Using UPET with PET-MAD-S 1.6, we vary the biaxial strain in the (001) plane for ZrO2 (P4_2/nmc) until its in-plane stress comes to −18.4 GPa, within 2.0 GPa. The available runs cover -3, -1.5, +1.5 and +3 % and no other settings.

Starting from +1.5 %, the calculation returns 8.0 GPa. The current result is too high, and more stretching needs more tensile stress. The search accordingly continues with −1.5 % and obtains −8.7 GPa. A linear estimate from the last two runs puts the target near −3.2 %. We run at −3 %, the closest available setting, and obtain −18.3 GPa. That meets the target of −18.4 GPa within the tolerance. The search ends after three runs.